# Searching crystals of space group P-3m1 for one with the wanted maximum atomic spin moment

Here is the search for a maximum atomic spin moment of 3.39 μB, within 0.10 μB, among 10 crystals of space group P-3m1. The maximum atomic spin moment was calculated for one candidate at a time, with LDA in GPAW.

Earlier calculations already give us the mean nearest-neighbour distance for every candidate, listed here:

```
candidate  mean nearest-neighbour distance (Å)
Mg2CuO3                                 2.0723
CoPd                                    2.4685
MnFe3Co2                                2.3833
BaMn2P2                                 2.3962
Y2MnNiO6                                1.9252
LiCrS2                                  2.4081
Al2Co                                   2.4034
ZrTiCl2F2                               2.1234
Li2MnO2                                 1.9848
NiRh2                                   2.5261
```

For crystals of space group P-3m1, previous results suggest that where the mean nearest-neighbour distance is larger, the maximum atomic spin moment is mostly smaller. I let that guide the search.

BaMn2P2 was calculated first and gave a maximum atomic spin moment of 1.42 μB. With the result too low, I turned to Mg2CuO3, which has a smaller mean nearest-neighbour distance (2.0723 Å), and obtained 0.61 μB. Mg2CuO3 went the wrong way, contrary to the rule of thumb, which shows that the mean nearest-neighbour distance is not the whole story. Since the result is below the target, I picked Y2MnNiO6, whose mean nearest-neighbour distance is smaller, at 1.9252 Å. It came out at 3.36 μB. So this is the crystal in question, and the search ended after three runs.